A sequence of runs with PET-MAD-S 1.6 in UPET 0.3.1 is carried out to identify the strain along [11-20] under uniaxial stress at which the density of ZrTaN2 (P-6m2) equals 11.18 g/cm³ within 0.01 g/cm³. The settings considered here are restricted to -2.25, -1.5, -0.75 and 0 %.

An initial run is made at -1.5 % and results in 11.23 g/cm³.

It is known that stretching a crystal usually lowers its density. With the current value too high, the calculation was therefore repeated at 0 %, which yielded 11.13 g/cm³.

A straight line through the last two runs reaches the target at about -0.75 %. The nearest available setting, -0.75 %, gives 11.18 g/cm³.

With this value, the target of 11.18 g/cm³ is met within the tolerance, so the search was ended after three runs.